This search looks for the share of Ni replaced by Pt that brings the maximum zone-centre vibration frequency of MnFeNi6 (Fm-3m) to 235.7 cm⁻¹, with a tolerance of 5.0 cm⁻¹, using PET-OMat-S calculations run in UPET 0.3.1. The available settings for this search are 33.3, 66.7, 83.3 and 100 %, so the answer has to be taken from these alone.

A first calculation at 100 % gives a value of 205.1 cm⁻¹.

Since the value from the first run is too low and that run already used the end of the range, every remaining candidate lies on one side. The next candidate, 66.7 %, gives 249.0 cm⁻¹.

Drawing a straight line through the two most recent points gives roughly 77 % for the target. The closest setting we can use is 83.3 %, and it yields 224.4 cm⁻¹.

No setting among those available is within the tolerance. The results for the neighbouring settings 66.7 % and 83.3 % enclose the target of 235.7 cm⁻¹, and the nearer one is 83.3 % with 224.4 cm⁻¹. If the result varies linearly between them, the target corresponds to about 76 %.

The runs are gathered below in the order they were performed.

| share replaced (%) | max. vibration at Γ (cm⁻¹) |
|---|---|
| 100 | 205.1 |
| 66.7 | 249.0 |
| 83.3 | 224.4 |